Among 11 films that contain titanium, the one with a density of states near the Fermi level of 1.01 states/eV per atom, within 0.02 states/eV per atom, is sought. The density of states near the Fermi level is calculated for one candidate at a time, with r2SCAN in the unnamed plane-wave code.

Earlier calculations give the following values of mean nearest-neighbour distance for the candidates.

```json
[
  {"candidate": "Ti4Al3(0001)", "crystal structure": "P6_3/m", "film": "9.0 Å", "mean nearest-neighbour distance (Å)": 2.721},
  {"candidate": "TiTaCN(11-20)", "crystal structure": "R3m", "film": "6.1 Å", "mean nearest-neighbour distance (Å)": 2.048},
  {"candidate": "TiTa2Si2(100)", "crystal structure": "P4/mbm", "film": "9.9 Å", "mean nearest-neighbour distance (Å)": 2.514},
  {"candidate": "TiWPC(11-20)", "crystal structure": "R3m", "film": "7.8 Å", "mean nearest-neighbour distance (Å)": 2.148},
  {"candidate": "Ti2CoNi2Si4(11-20)", "crystal structure": "P3m1", "film": "5.8 Å", "mean nearest-neighbour distance (Å)": 2.290},
  {"candidate": "ZrTiSi2(010)", "crystal structure": "Pmc2_1", "film": "5.1 Å", "mean nearest-neighbour distance (Å)": 2.513},
  {"candidate": "Ti2AlO5(001)", "crystal structure": "Cmcm", "film": "9.7 Å", "mean nearest-neighbour distance (Å)": 1.844},
  {"candidate": "Ti4CO(110)", "crystal structure": "I4_1md", "film": "9.9 Å", "mean nearest-neighbour distance (Å)": 2.067},
  {"candidate": "Ti3Au(111)", "crystal structure": "Cu3Au type", "film": "11.6 Å", "mean nearest-neighbour distance (Å)": 2.839},
  {"candidate": "Ti8Co2O5(10-11)", "crystal structure": "–", "film": "11 Å, Co at the surface", "mean nearest-neighbour distance (Å)": 2.045},
  {"candidate": "Ti2O3(0001)", "crystal structure": "R-3c", "film": "9.3 Å", "mean nearest-neighbour distance (Å)": 1.941}
]
```

For films that contain titanium, earlier results indicate that mean nearest-neighbour distance and density of states near the Fermi level mostly rise together. The candidates are chosen with this in mind.

1. First, Ti2AlO5(001) is calculated. The result is 0.47 states/eV per atom.
2. The value is too low. The next candidate, Ti2CoNi2Si4(11-20), has a larger mean nearest-neighbour distance (2.290 Å). For it, 0.54 states/eV per atom is obtained.
3. The result is too low. A larger mean nearest-neighbour distance is therefore sought. Ti4Al3(0001) is chosen (2.721 Å), and it gives 0.99 states/eV per atom.

The target of 1.01 states/eV per atom is met by this crystal. The search stops here.